Here we search for the biaxial strain in the (0001) plane that brings the minimum direct gap of AlB5N6 (R32) to 5.93 eV within 0.01 eV, using PBE0@PBE in GPAW. Before these calculations, the structures had been relaxed with PBE+D3(BJ), which is not the method used for the values here. Keep in mind that runs are possible only at -2, -1, 0, +1 and +2 %.

We begin with +1 %, which gives 5.86 eV.

The result falls short of the target. To see which way to go, we make a second run at 0 %, giving 5.93 eV.

This is close enough to 5.93 eV, so the search is complete after two runs.